This section determines the biaxial strain in the (0001) plane at which the minimum direct gap of ZnCdHgS3 (P3m1) reaches 0.40 eV, within 0.01 eV. The question is answered by calculations with PBEsol in VASP 6.6.1. The set of permitted settings comprises -3.6, -2.4, -1.2 and 0 % and nothing beyond these.

The search begins at -1.2 %, where the result is 0.43 eV.

The value exceeds the target, but one run gives no indication of the direction to take. A second run at -3.6 % gives 0.34 eV.

The last two runs, joined by a straight line, indicate the target at roughly -2.0 %. The closest setting that can be used is -2.4 %, where the result is 0.39 eV.

This agrees with the target within the tolerance, so no further calculation is required.